### Screening crystals that contain lead for a target maximum zone-centre phonon frequency without LO shift

The task is to identify, among 9 crystals that contain lead, a crystal whose maximum zone-centre phonon frequency without LO shift equals 685.96 cm⁻¹ within 10.00 cm⁻¹. Calculations are performed with PET-OMat-S in UPET for one candidate at a time.

For each candidate, the volume per atom is already known from previous calculations, as the table shows.

| candidate | volume per atom (Å³) |
|---|---|
| PbF2 (fluorite) | 18.0 |
| SnPbSeO2 (P4/mmm) | 18.9 |
| Li2Pb (cubic Laves) | 21.3 |
| Hg5PbS6 (P3m1) | 28.4 |
| ZnPb2Te2Se (P-3m1) | 29.6 |
| SiGe3Pb4 (Pm) | 32.3 |
| LaNi2SnPb (I4mm) | 21.8 |
| TaFePb2O6 (Pmm2) | 13.4 |
| SrZrGa2Pb2 (Amm2) | 27.3 |

Since earlier results for crystals that contain lead show a lower maximum zone-centre phonon frequency without LO shift mostly accompanying a larger volume per atom, this relation serves as a guide in the search.

The search starts with SrZrGa2Pb2, whose maximum zone-centre phonon frequency without LO shift is calculated to be 176.28 cm⁻¹. Because the last result is too low, we move to TaFePb2O6, whose volume per atom of 13.4 Å³ is smaller. The calculation yields 691.46 cm⁻¹. This crystal thus meets the target within the tolerance, which concludes the search after two runs.